**Which of the crystals of four elements has the wanted band gap on the k-point mesh**

The task is to find, among 12 crystals of four elements, one with a band gap on the k-point mesh of 2.7 eV, within 0.1 eV. Candidates are calculated one by one with PBE+U in VASP 6.6.1. A gap below 0.1 eV counts as zero.

The following table gives the mean atomic mass, known in advance, for all candidates:

```json
[
  {"candidate": "Nd3EuCo3Ge8", "structure": "Pmm2", "mean atomic mass (u)": 89.5},
  {"candidate": "K2Ta4Co2O13", "structure": "C2/m", "mean atomic mass (u)": 53.7},
  {"candidate": "Mn2FeSbO6", "structure": "P2_1/c", "mean atomic mass (u)": 38.3},
  {"candidate": "BaMn3SnO9", "structure": "P-6c2", "mean atomic mass (u)": 40.3},
  {"candidate": "MnFeHgO4", "structure": "Pc", "mean atomic mass (u)": 53.6},
  {"candidate": "NaFeAsO4", "structure": "R-3", "mean atomic mass (u)": 31.1},
  {"candidate": "Li2MnInF7", "structure": "Imma", "mean atomic mass (u)": 28.8},
  {"candidate": "Eu3Al8GaRu3", "structure": "P4/mmm", "mean atomic mass (u)": 69.6},
  {"candidate": "KScNiF6", "structure": "Imma", "mean atomic mass (u)": 28.5},
  {"candidate": "MnAlFeO4", "structure": "Pnma", "mean atomic mass (u)": 28.8},
  {"candidate": "Cs2K2Mn3O5", "structure": "P-1", "mean atomic mass (u)": 49.1},
  {"candidate": "V2Zn2Hg2O9", "structure": "P-3c1", "mean atomic mass (u)": 51.9}
]
```

The choice is guided by earlier results. For crystals of four elements, a higher mean atomic mass mostly means a smaller band gap on the k-point mesh.

The first candidate is Nd3EuCo3Ge8. Its band gap on the k-point mesh comes out at 0.0 eV.

The result is below the target, so we pick a crystal with a lower mean atomic mass. This is K2Ta4Co2O13, with 53.7 u. It yields 2.7 eV.

Its result meets the target of 2.7 eV. This crystal is the answer.